The question is which pressure gives MnCoS (half-Heusler) a mean nearest-neighbour distance of 2.3526 Å, within 0.0020 Å. Runs at several settings with PET-OMat-S in UPET 0.3.1 answer it. For reference, the available settings are 0, 1.5, 3 and 6 GPa, and no others.

We begin at 0 GPa, which gives 2.3594 Å. The current value is too high. From physics, pressure usually brings the atoms closer together, so the search steps to 1.5 GPa. This gives 2.3522 Å. This lies within the tolerance, so the search ends after two runs. For reference, interpolating the results gives about 1.42 GPa as the setting for exactly 2.3526 Å.